# Pressure as a means to set the density of Mg2Ge (antifluorite)

For Mg2Ge (antifluorite), the density is to reach 3.317 g/cm³, within 0.010 g/cm³. The pressure needed for this is found with LDA calculations in CP2K 2026.2. The calculations cover only the settings 0, 1.5, 3 and 4.5 GPa.

At 0 GPa, the first run gives 3.152 g/cm³. So far the value is too low. It is known that pressure raises the density. The search therefore moves to 1.5 GPa, which gives 3.237 g/cm³. A straight line through the last two points crosses the target at about 2.9 GPa. The run at 3 GPa, the nearest setting, gives 3.316 g/cm³. This result, 3.316 g/cm³ at 3 GPa, meets the target of 3.317 g/cm³. The search needed three runs.